This section describes how I searched 12 crystals that contain silicon for an elastic constant C12 of 102.0 GPa (within 5.0 GPa), computing the elastic constant C12 for each candidate in turn with PET-MAD-S 1.6+D3(BJ) in UPET 0.3.1. The table below gives the volume per atom of every candidate, taken from earlier calculations.

| candidate | volume per atom (Å³) |
|---|---|
| ZrSiO4 (F-43m) | 23.10 |
| HfSi4GeN8 (F-43m) | 9.22 |
| ZrSiSe (P4/nmm) | 18.35 |
| SnSiO4 (P-42_1m) | 9.75 |
| TiSiC2 (P6_3mc) | 11.61 |
| Ru4SiGe3 (R3) | 13.85 |
| SiBPN4 (R3) | 11.65 |
| Si4GePbN8 (F-43m) | 9.43 |
| ZnSiPbSe4 (I-4) | 28.48 |
| SiPbC2 (P3m1) | 14.07 |
| Si3PbC4 (P3m1) | 12.07 |
| ZrSiC2 (P6_3mc) | 13.31 |

I picked the next candidate using a trend seen in earlier results for crystals that contain silicon, where those with a larger volume per atom mostly have a lower elastic constant C12.

The elastic constant C12 of ZrSiSe, the first candidate, is 65.7 GPa. Because this is too low, I picked SiPbC2 next, with a smaller volume per atom (14.07 Å³). The calculation yields 80.0 GPa. To raise the result, I turned to TiSiC2, which has a smaller volume per atom of 11.61 Å³. Its result is 115.5 GPa. Drawing a straight line through the two most recent results gives a volume per atom of roughly 12.55 Å³. I therefore calculated Si3PbC4 (12.07 Å³), the nearest candidate left, and obtained 102.2 GPa. The search therefore ends here, with this crystal as the one sought.